Here is a search problem. For SrTiO3 (cubic perovskite), at which pressure does the band gap come to 3.34 eV within 0.01 eV? The runs use G0W0@PBE in ABINIT 10.8.3. A relaxation with PBEsol provided the crystal structures for these calculations. Keep in mind that results can be obtained for 0, 2, 4 and 6 GPa only, so those are the settings we can check.

The first run, at 4 GPa, gives 3.37 eV. The value is above the target, but a single run does not show the direction. A second run at 2 GPa gives 3.34 eV. That is close enough to the target of 3.34 eV, and we can stop.